In this exercise we look among 10 single layers that contain selenium for one with an effective electron mass of 0.14 mₑ, within 0.03 mₑ. The effective electron mass is calculated for one candidate at a time with PBE in VASP. The table below lists the band gap of every candidate, taken from earlier calculations.

```
candidate       band gap (eV)
Bi5SbSe9                  0.8
Al5Ga2InSe8               2.0
AlInCdSe4                 0.4
Ge6Sn2Se5S3               1.1
ZrPt2Se2S4                1.2
In3Se2S                   1.5
GeSn2Sb6Te6Se6            0.4
Ge6Pb2Se5S3               1.0
Ge2SnSb6Te6Se6            0.5
Mo4Te4SeS3                1.1
```

We can guide the search with a trend seen in earlier results for single layers that contain selenium: where the band gap is larger, the effective electron mass is mostly larger as well. We start with Mo4Te4SeS3, whose effective electron mass comes out as 0.73 mₑ. Too high. A crystal with a smaller band gap should bring us closer, so we try AlInCdSe4 with 0.4 eV, which gives 0.15 mₑ. This matches the target of 0.14 mₑ, so the search stops after two runs.